### Tuning the density of MnFeGe (P6_3/mmc) by biaxial strain in the (0001) plane

The target is a density of 9.054 g/cm³ for MnFeGe (P6_3/mmc), with a tolerance of 0.010 g/cm³. The setting varied is biaxial strain in the (0001) plane, and each point is calculated with LDA in VASP. No settings other than -1, -0.5, 0, +0.5 and +1 % can be run.

At 0 %, the first calculation yields 8.925 g/cm³. The value so far is too low. Since stretching a crystal usually lowers its density, the next run uses -1 %, which gives 9.055 g/cm³. This meets the target within the tolerance, which ends the search. Interpolation between the runs puts the exact value of 9.054 g/cm³ at about -0.992 %.